## Finding the biaxial strain in the (001) plane that gives YIn2N3 (Immm) the wanted band gap

The aim here is to find the biaxial strain in the (001) plane at which YIn2N3 (Immm) has a band gap of 1.035 eV, within 0.010 eV. The calculations use HSE06@PBE in GPAW 26.7.0. For the structures, we relied on a prior relaxation with PBE. We only have calculations at -0.8, 0, +0.8 and +1.6 %, so those are the settings to choose from.

The first run, at 0 %, gives 1.136 eV. Too high so far. To see which way the value moves, we add a run at +1.6 %, which gives 0.997 eV. The last two points, joined by a straight line, hit the target at about +1.16 %. At +0.8 %, the nearest setting on offer, the result is 1.069 eV. No setting hits the target of 1.035 eV. The results for +0.8 % and +1.6 %, which are neighbours, lie on either side of it, but neither is within the tolerance. The closer of the two is +0.8 %, with 1.069 eV. A straight line between the two results reaches the target at about +1.18 %.